## Screening crystals of space group P6/mmm for a target maximum zone-centre phonon frequency without LO shift

Among 14 crystals of space group P6/mmm, which one has a maximum zone-centre phonon frequency without LO shift of 597.83 cm⁻¹, to within 40.00 cm⁻¹? Candidates are calculated one after the other with SevenNet-0 in SevenNet 0.13.0.

Values of the bulk modulus from earlier calculations are available for each candidate and are shown in the table below.

```
candidate,bulk modulus (GPa)
SrLaCu10,91.13
TiB2,256.93
LaH2F,69.61
Zn4CuRu,114.66
NbFe6Sn6,111.62
ThNi2H2,140.65
ThCo2H2,130.77
InBi2,41.12
TaCo6Ge6,181.55
NbFe6Si6,198.84
ScTi6Sn6,85.37
ThCu2H2,125.92
LiGa2,40.96
Mn3ZnGe2,71.36
```

In earlier results for crystals of space group P6/mmm, those with a higher bulk modulus have mostly shown a higher maximum zone-centre phonon frequency without LO shift. The search makes use of this relation when selecting candidates.

NbFe6Sn6 is taken as the first candidate. The calculated maximum zone-centre phonon frequency without LO shift is 262.74 cm⁻¹. As the result is too low, a candidate with a higher bulk modulus is taken next. For TaCo6Ge6 (181.55 GPa), the calculation gives 296.29 cm⁻¹. Being below the target, this result points to a crystal with a higher bulk modulus. TiB2, whose bulk modulus is 256.93 GPa, gives 788.21 cm⁻¹. The target has been exceeded, which calls for a lower bulk modulus. The next candidate is NbFe6Si6, with 198.84 GPa, and the result is 409.93 cm⁻¹. The search ends without a match. Based on the results so far and the rule that guided the search, the wanted crystal should have a bulk modulus between 198.84 GPa and 256.93 GPa, but none of the remaining candidates falls in that interval. After four runs, the closest result was that of NbFe6Si6, at 409.93 cm⁻¹.